### The share of Te replaced by S needed for a target lattice parameter a in BeTe (zinc blende)

The question for this entry: at which share of Te replaced by S does the lattice parameter a of BeTe (zinc blende) reach 5.614 Å, within 0.040 Å? We answer it with PBEsol calculations in Quantum ESPRESSO 7.5. Only 0, 25, 50, 75 and 100 % are available as settings for a run.

Our first setting is 100 %. It gives 4.836 Å. Because the first run already used an extreme setting and its value was too low, the search can only move in one direction. We tried 50 % next, which gives 5.229 Å.

Drawing a straight line through the last two points puts the target near 1 %. So we go to 0 %, which gives 5.607 Å. That is within the tolerance, so the search ends here.

Below is the full list of runs, in the same order as they were made.

```
share replaced (%)  a (Å)
100                 4.836
50                  5.229
0                   5.607
```